Question: which of 10 crystals that contain lutetium has a minimum direct gap of 2.008 eV, within 0.100 eV? The minimum direct gap is calculated with r2SCAN in VASP, one candidate at a time. Structures were relaxed with PBE before these calculations. The mean atomic mass is known for all candidates and is given here.

```
candidate          mean atomic mass (u)
La2LuScO6 (P3m1)                     59
Lu2ScAlO6 (R3)                       52
LuB3O6 (C2)                          30
LuNbSi2O8 (I-4m2)                    38
LaLuTl2S4 (C2/m)                    106
LuYTa2O8 (P2)                        63
LuScS3 (R-3c)                        63
LuYAl2O6 (R32)                       41
LaLuAl2O6 (R32)                      46
LuAlSi2O7 (C2/m)                     34
```

For crystals that contain lutetium, earlier results indicate that the minimum direct gap is mostly smaller where the mean atomic mass is higher. The search uses this to decide which candidate to try.

1. Run 1 is La2LuScO6. Its minimum direct gap comes out as 4.118 eV.
2. Too high, so the search moves to a higher mean atomic mass. LaLuTl2S4 has 106 u and gives 2.038 eV.

This is the one that was looked for, with the target of 2.008 eV met.